Candidates from a set of 10 crystals that contain manganese are calculated in turn, with r2SCAN in VASP, until one has a maximum zone-centre phonon frequency without LO shift within 20.00 cm⁻¹ of 289.84 cm⁻¹. For each candidate, the mean nearest-neighbour distance is already available from previous calculations.

| candidate | structure | mean nearest-neighbour distance (Å) |
|---|---|---|
| SrMnO3 | P6_3/mmc | 2.0630 |
| MnNi2 | CdI2 type | 2.4360 |
| MnNiSb | half-Heusler | 2.5512 |
| MnNi | P4/mmm | 2.5286 |
| Mn2AlCo | F-43m | 2.5576 |
| Rb2MnF6 | Fm-3m | 2.0800 |
| MnCdS2 | R3m | 2.4545 |
| MnPdSb | half-Heusler | 2.6885 |
| Mn2B | I4/mcm | 2.1099 |
| MnNi2Hg | Heusler | 2.6192 |

Earlier results for crystals that contain manganese show that those with a larger mean nearest-neighbour distance mostly have a lower maximum zone-centre phonon frequency without LO shift. This guides the choice.

1. The first candidate is MnNi. Its maximum zone-centre phonon frequency without LO shift comes out as 259.35 cm⁻¹.
2. A value below the target calls for a smaller mean nearest-neighbour distance. The choice is MnCdS2, whose mean nearest-neighbour distance is 2.4545 Å, and its result is 305.15 cm⁻¹.

This crystal fulfils the condition. The search ends after two runs.